Screening crystals of space group Imm2 for a target longitudinal speed of sound

Among 14 crystals of space group Imm2, the workflow seeks one with a longitudinal speed of sound within 0.10 km/s of 4.66 km/s, calculating the longitudinal speed of sound with PBE in CP2K for one candidate at a time. The following volumes per atom come from earlier calculations on the candidates.

```
candidate   volume per atom (Å³)
Al2GaSb2As                 28.09
SiGe9                      23.63
Al2GaAsP2                  21.84
AlGaInN3                   12.78
GaIn2AsP2                  25.72
TaNbN2                     10.88
GaIn2As2P                  26.66
Si3GeSn2                   25.91
Al3AsP2                    21.78
Si2N2O                     12.21
Al3Sb2As                   27.94
Ge3Sn3Pb4                  35.29
GaIn2AsN2                  18.36
Ge9Pb                      25.79
```

Among crystals of space group Imm2, earlier results show that a larger volume per atom mostly goes with a lower longitudinal speed of sound. This guides the choice of candidates.

The search starts with Ge9Pb, whose longitudinal speed of sound comes out as 4.26 km/s. The result lies below the target, so the search moves to a smaller volume per atom. SiGe9, at 23.63 Å³, gives 5.09 km/s. Linear estimate: volume per atom of about 24.75 Å³. Nearest remaining candidate: GaIn2AsP2 (25.72 Å³), giving 4.73 km/s. The crystal therefore meets the target 4.66 km/s, which completes the search.